A search was made for the share of Al replaced by Ga that brought the lattice parameter a of Al2AsP (Pmc2_1) to 3.998 Å, within 0.004 Å, using calculations with GFN1-xTB in tblite. No settings other than 0, 25, 50 and 75 % could be used for the runs.

At 50 %, the initial calculation yielded 3.972 Å. The result fell short of the target. With only one run, the direction of change was not yet known, so a further run was made at 25 %, which gave 3.946 Å. Drawing a straight line through the two most recent results gave an estimate of about 75 %. At 75 %, the nearest setting available, the value was 3.998 Å. This met the target of 3.998 Å within the tolerance, and no further runs were made.